Calculations with MACE-MPA-0 in MACE 0.3.16 are used to find the pressure at which Ti (hcp) has a lattice parameter c of 4.64 Å, within 0.01 Å. Calculations can be performed at 0, 4, 8, 12 and 16 GPa only.

A first calculation at 8 GPa gives 4.60 Å. The current value is too low. Since pressure usually shortens the lattice parameters, the next run uses 4 GPa, which gives 4.64 Å. This is within the tolerance of the target, and the search ends after two runs.